## Finding the strain along [001] under uniaxial stress that gives ZnSnO3 (C2/m) a desired volume per atom

Calculations with PBE in VASP 6.6.1 are used to determine the strain along [001] under uniaxial stress at which ZnSnO3 (C2/m) reaches a volume per atom of 13.01 Å³, allowing a deviation of 0.01 Å³. Calculations are available only at 0, +1.5, +3 and +4.5 %, so the answer can be given only in terms of these settings.

At +3 %, the initial run produces 12.94 Å³. It is established that stretching a crystal usually gives it more volume. As the value found up to this point is too low, the search continued at +4.5 %, where the calculation gave 13.01 Å³. The result is thus within the tolerance, which concludes the search after two runs.